The aim is the biaxial strain in the (001) plane that brings the in-plane stress of In3Sb3Te8Se (Cm) to 0.43 GPa within 0.10 GPa. The calculations use PBE+D3(BJ) in VASP. Calculations are available only at -1.6, -0.8, +0.8 and +1.6 %.

At +1.6 %, the first calculation yields 0.91 GPa. It is known that more stretching needs more tensile stress. As the result was too high, the search moved to -0.8 % and obtained -0.51 GPa. Drawing a straight line through the last two results gives about +0.79 % for the target. At +0.8 %, the nearest setting available, the result is 0.48 GPa. The result meets the target of 0.43 GPa within the tolerance, ending the search after three runs.

For reference, the table gives all runs in the sequence in which they were performed.

| strain (%) | in-plane stress (GPa) |
|---|---|
| 1.6 | 0.91 |
| -0.8 | -0.51 |
| 0.8 | 0.48 |